## HfPbSO2 (P4/mmm): adjusting pressure to reach a prescribed volume per atom

The aim is to find the pressure at which the volume per atom of HfPbSO2 (P4/mmm) reaches 16.24 Å³, within 0.08 Å³. This is determined by a series of PBE calculations in Quantum ESPRESSO 7.5. Within this study, a crystal can be evaluated at 0, 3, 6 and 12 GPa only.

Starting at 3 GPa, one obtains 17.27 Å³. So far the value is too high. It is known that pressure lowers the volume per atom. The search therefore moves to 6 GPa, and the result is 16.88 Å³. Drawing a straight line through the two most recent points, one expects the target at roughly 10.9 GPa. The run at 12 GPa, the nearest available setting, gives 16.22 Å³. With this result inside the tolerance, the search is complete after three runs.

For reference, all runs discussed so far are collected below, in chronological order.

\begin{tabular}{lr}
\hline
pressure (GPa) & volume per atom (Å³) \\
\hline
3 & 17.27 \\
6 & 16.88 \\
12 & 16.22 \\
\hline
\end{tabular}